## Which of the crystals that contain phosphorus has the wanted minimum direct gap

Which of 12 crystals that contain phosphorus has a minimum direct gap of 1.37 eV, within 0.06 eV? The minimum direct gap is calculated for one candidate at a time with PBE+D3 in GPAW. The calculations start from structures relaxed with another method, PBEsol. The candidates and their known mean atomic masses appear in the table.

```
candidate    structure  mean atomic mass (u)
Al3Ga2As3P2         Cm                  50.7
Ga3As2P           Imm2                  65.0
Ca3PCl3          Pm-3m                  36.8
Al3Sb2P         Cmc2_1                  59.2
Ga4AsP3             Cm                  55.8
Al2Ga2AsP3          Pm                  45.2
AlGa2P3          I-4m2                  43.2
Al3As2P         Cmc2_1                  43.6
AlGaInP3          P3m1                  50.7
AlGaPN              Cm                  35.4
In3AsP2           Imm2                  80.2
Ga2In2AsP3          Pm                  67.1
```

Among crystals that contain phosphorus, a higher mean atomic mass has in earlier results mostly gone together with a smaller minimum direct gap. The search draws on this tendency.

1. A first calculation for Al3Ga2As3P2 gives a minimum direct gap of 1.78 eV.
2. Too high a result points to a crystal with a higher mean atomic mass. The choice is Al3Sb2P, with 59.2 u. It yields 1.38 eV.

This lies within the tolerance. This crystal is the one that was sought.